At which pressure does Ga2TeS (P4/mmm) attain a volume per atom of 20.92 Å³, to within 0.06 Å³? This was determined from PBEsol calculations performed with VASP. Calculations are available only at the following settings: 0, 1, 2, 3 and 4 GPa.

At 0 GPa, the calculation gives 21.24 Å³.

It is known that pressure lowers the volume per atom. As the value so far was too high, the search moved to 1 GPa, where the result was 20.92 Å³. This lies within the tolerance of the target value, and the search therefore stops here.